The question is which strain along [110] under uniaxial stress gives GdB12 (Fm-3m) a volume per atom of 7.968 Å³, within 0.009 Å³. Runs at several settings with PBEsol in VASP 6.6.1 answer it. For reference, the available settings are -1, 0, +1 and +2 %, and no others.

We begin at 0 %, which gives 8.029 Å³. So far the result is too high, and stretching a crystal usually gives it more volume. The search therefore continues with -1 %, and the value becomes 7.970 Å³. With this, the target of 7.968 Å³ is reached within the tolerance, and no further runs are needed.